Pressure and the lattice parameter a of AlB7P2N6 (Pm)

The aim is to find the pressure for which AlB7P2N6 (Pm) has a lattice parameter a of 4.3252 Å, to within 0.0005 Å. Calculations with PBE+D3(BJ), carried out in VASP, serve this purpose. Results can be obtained at 0, 0.5, 1 and 1.5 GPa, and at no other settings.

The starting point is 1.5 GPa, which gives 4.3222 Å. The result so far is too low. The relation that pressure usually shortens the lattice parameters determines the side on which the search continues, and the calculation at 1 GPa yields 4.3251 Å. This agrees with the target within the tolerance, so no further calculation is required.